We require a crystal, from 16 crystals that contain titanium, whose density of states near the Fermi level is 0.295 states/eV per atom (tolerance 0.030 states/eV per atom). Each candidate is calculated in turn with Quantum ESPRESSO at the PBE level.

The volume per atom of each candidate is known from earlier calculations and is listed below.

| candidate | volume per atom (Å³) |
|---|---|
| TiAl2Cu (R3m) | 15.32 |
| Ti2ZnPd (P4mm) | 15.68 |
| TiMoN2 (P-3m1) | 9.88 |
| TiNbRuN3 (P3m1) | 10.21 |
| TiTaNbC3 (I4mm) | 10.92 |
| TiPd (CsCl type) | 16.01 |
| HfTi2NbN4 (P2/m) | 10.45 |
| TiAl2Cu (Imm2) | 15.09 |
| TiAl5CoMo (P4/mmm) | 14.69 |
| TiCo (R-3m) | 13.55 |
| MgTiHg6 (P-6m2) | 21.69 |
| ZrTiSi4 (F222) | 15.48 |
| TiAl2Rh (R-3m) | 15.60 |
| TiMo2 (I4/mmm) | 15.83 |
| Ti3NbSi4 (Pmmm) | 14.99 |
| TiNb3N4 (Pm-3m) | 10.55 |

In crystals that contain titanium, earlier calculations show the density of states near the Fermi level tending to be higher when the volume per atom is larger. Candidates are chosen with this in mind. The first calculation, for TiAl2Cu (R3m), yields 0.599 states/eV per atom. The value exceeds the target. We therefore moved to TiCo, whose volume per atom is smaller at 13.55 Å³, and obtained 1.061 states/eV per atom. The result for TiCo does not follow the trend with volume per atom, so the volume per atom is clearly not all that counts. Being too high, this points towards a smaller volume per atom. The candidate TiNbRuN3, with a volume per atom of 10.21 Å³, gives 0.352 states/eV per atom. The straight line through the two latest results meets the target at a volume per atom of about 9.94 Å³. Among the remaining crystals TiMoN2, with 9.88 Å³, is closest, and its result is 0.295 states/eV per atom. This crystal meets the requirement, and no further candidates need checking.